# Volume per atom of CuBr (zinc blende) as a function of share of Br replaced by I

For CuBr (zinc blende), we look for the share of Br replaced by I at which the volume per atom equals 25.0 Å³ within a tolerance of 0.2 Å³. The answer is found by running PBEsol calculations in SIESTA at several settings. The settings available for runs are 0, 25, 50, 75 and 100 %, and each run uses exactly one of them.

At 75 %, the starting point, the calculation yields 26.1 Å³. This is too high, and a single run does not show which way to move, so a second run is made at 100 %, which gives 27.3 Å³. A linear estimate from the last two runs places the target near 52 %, so the next run is made at the nearest available setting, 50 %. It yields 24.9 Å³. With 24.9 Å³ at 50 %, the target is met, after three runs in total.